Finding a crystal with a given band gap among crystals that contain gallium

In this example we search among 11 crystals that contain gallium. The goal is a band gap of 2.8 eV, within 0.1 eV. We run HSEsol calculations in VASP, one candidate after another. The crystal structures were relaxed before these calculations. This was done with another method, PBEsol.

Before starting, look at the mean atomic mass. The table gives it for all candidates.

```
candidate     structure  mean atomic mass (u)
AlGaSbAs           P3m1                 73.35
Al3Ga2InAs6          Cm                 65.40
GaInO3              R-3                 46.51
ScGaN2             R-3m                 35.67
GaB2As3          Cmc2_1                 52.68
Ga3PN2           P6_3mc                 44.69
Ga2Tl2TeSe2S       Fmm2                108.23
Sc2GaInS6            R3                 46.68
ScAl3Ga2N6         P3m1                 29.12
GaInN2              R3m                 53.14
GaN            wurtzite                 41.87
```

Earlier work on crystals that contain gallium gives us a hint. If the mean atomic mass is higher, the band gap is mostly smaller. We follow this hint when choosing. First we calculate Ga2Tl2TeSe2S. The result is 0.7 eV. The target is higher than this. We move to a crystal with a lower mean atomic mass. That is Al3Ga2InAs6, at 65.40 u. The result is 1.5 eV. This falls short of the target. Next we look for a lower mean atomic mass. We take ScGaN2, whose mean atomic mass is 35.67 u. It yields 2.6 eV. A straight line through the last two results puts the target at a mean atomic mass of about 30.26 u. Of the remaining candidates, ScAl3Ga2N6 comes nearest (29.12 u), and it gives 3.6 eV. After four runs, the search has not found the crystal it was looking for. The search rule and the results so far both point to a mean atomic mass between 29.12 u and 35.67 u. We checked the remaining candidates against this range. None of them falls inside it. For comparison, the closest result was 2.6 eV, for ScGaN2.